The question is which of 12 crystals that contain tungsten reaches a density of states near the Fermi level of 0.549 states/eV per atom within 0.030 states/eV per atom. Each candidate gets its own LDA calculation in Elk 10.4.9. The geometries come from an earlier relaxation with PBEsol.

I already have the mean atomic mass for all candidates, as follows.

```
candidate  structure  mean atomic mass (u)
HfWO4         P4/mmm                  71.1
RuWMo2       Heusler                 119.2
NbWMo2          P2/m                 117.2
WMoC            P3m1                  97.3
WMo2            Fmmm                 125.2
Ta2CuW        P4/mmm                 152.3
TiWN            P3m1                  81.9
TiRh2W        P4/mmm                 109.4
WMo2C3         P-6m2                  68.6
Ga3W          I4/mmm                  98.3
WMo             Cmmm                 139.9
Hf2W            Fmmm                 180.3
```

Earlier results for crystals that contain tungsten show that those with a higher mean atomic mass mostly have a higher density of states near the Fermi level. I use this to guide the choice. My first calculation is for NbWMo2. The result is 0.468 states/eV per atom. The value falls short, so the next candidate is WMo2, with the higher mean atomic mass of 125.2 u. I get 0.550 states/eV per atom. So this is the one, found after two runs.